Aim: the biaxial strain in the (001) plane that brings the density of TiNiSi2 (P4/mmm) to 5.313 g/cm³, within 0.010 g/cm³. Method: PBEsol in VASP. I can run the calculations only at the following settings: -2, -1, 0, +1 and +2 %.

I start at 0 %. The result is 5.433 g/cm³. The result so far is too high. Since stretching a crystal usually lowers its density, I move to +2 %, which gives 5.312 g/cm³. With this the target is met, and I close the search after two runs. Interpolated between the runs, the value of exactly 5.313 g/cm³ lies at about +1.98 %.